For ZrZn2AuPd4 (R-3m), a lattice parameter c of 21.964 Å is wanted, with a tolerance of 0.020 Å. The pressure is changed from run to run, and the lattice parameter c is calculated each time with PBE in the unnamed plane-wave code. It should be kept in mind that runs are possible at 0, 2.5, 5 and 10 GPa and at no other settings.

To begin with, a calculation is made at 0 GPa. It gives 22.100 Å. So far the result is too high. It is known that pressure usually shortens the lattice parameters. Accordingly, 2.5 GPa is tried next, and 21.966 Å is obtained. The target is therefore met within the tolerance, and the search ends here after two runs.